# Volume per atom of AlN (zinc blende) as a function of biaxial strain in the (111) plane

For AlN (zinc blende), the aim is a volume per atom of 10.625 Å³ within 0.030 Å³, reached by varying the biaxial strain in the (111) plane. The runs use PBE+D3(BJ)-ATM in the unnamed code. Calculations are available only at the settings -2, -1, 0, +1 and +2 %.

Starting at -2 %, the calculation returns 10.128 Å³. The value obtained so far is too low. Since stretching a crystal usually gives it more volume, the next run uses 0 %, which gives 10.470 Å³. By a linear estimate through the last two points, the target lies at about +0.9 %. The next run therefore uses +1 % and gives 10.642 Å³. The result therefore matches the target of 10.625 Å³ within the tolerance, and no further runs are needed.